We look for the biaxial strain in the (100) plane at which the mean nearest-neighbour distance of Cu2ZnSnS4 (I-42m) reaches 2.3453 Å within 0.0006 Å, and answer this with MACE-MPA-0 calculations in MACE. Only the settings 0, +0.8, +1.6 and +2.4 % are open to calculation.

Our first run uses 0 % and returns 2.3414 Å. The value so far is too low. Since stretching a crystal usually moves its atoms apart, the next run moves to +1.6 %, which gives 2.3494 Å. A straight line through the two latest results crosses the target near +0.78 %. We therefore calculate at +0.8 %, the nearest setting, and get 2.3453 Å. With this value inside the tolerance, no further run is needed.

For reference, the table below collects every run from the preceding paragraphs in chronological order.

```
strain (%)  mean nearest-neighbour distance (Å)
0                                        2.3414
1.6                                      2.3494
0.8                                      2.3453
```